# Matching a wanted density of states near the Fermi level within a set of crystals of space group P4/mmm that contain ruthenium

We looked for a crystal with a density of states near the Fermi level of 1.090 states/eV per atom, within 0.030 states/eV per atom, among 11 crystals of space group P4/mmm that contain ruthenium. Each candidate was calculated in turn with WC in FLEUR. The crystal structures had been relaxed beforehand with PBEsol. For every candidate, the mean atomic mass had been known beforehand. The values are given below.

```
candidate	mean atomic mass (u)
Al2NiRu	53.43
Co2RuSi3	50.53
TaCoRu2	110.51
TiRu2W	108.46
NbCoRu2	88.49
Al2CuRu	54.64
CoRuSi4	45.39
Ti2NbRu3	81.97
KLaRu2O6	47.61
La2AlRuO6	50.19
ZnRu2Si	73.90
```

Previous results had indicated that, among crystals of space group P4/mmm that contain ruthenium, a higher mean atomic mass usually meant a higher density of states near the Fermi level, and candidates were chosen with this in view.

The first candidate was TiRu2W, whose density of states near the Fermi level came out at 0.687 states/eV per atom. The value lay below the target. The next candidate therefore had a higher mean atomic mass: TaCoRu2, with 110.51 u, which gave 1.086 states/eV per atom. This crystal was therefore the one sought, and the search ended after two runs.